For Cd4Hg2Se5S (P3m1), the question is which biaxial strain in the (11-20) plane yields a density of 5.943 g/cm³, within 0.007 g/cm³. The answer is sought through PBE calculations performed with VASP 6.6.1. The runs were restricted to -0.8, 0, +0.8 and +1.6 %, and no other settings can be evaluated.

At 0 %, the initial calculation yields 5.984 g/cm³. At this stage the result is too high. It is known that stretching a crystal usually lowers its density. The search therefore moves to +1.6 %, where the value is 5.894 g/cm³. From the last two runs, a linear estimate puts the target at approximately +0.73 %. The nearest setting that can be used is +0.8 %, which gives 5.940 g/cm³. With this result inside the tolerance, the search stops.